The question is which biaxial strain in the (10-10) plane gives MgZnO2 (P3m1) a maximum zone-centre phonon frequency without LO shift of 505 cm⁻¹, to within 2 cm⁻¹, and it is answered by PBE calculations in VASP. Here the available settings are -2, -1, 0, +1 and +2 %, and results exist for no others.

The search opens with a run at 0 %, which gives 516 cm⁻¹. The value is above the target, but one run alone does not show the direction, so we try +2 % next and obtain 504 cm⁻¹. That is close enough to the target, and the search is complete after two runs.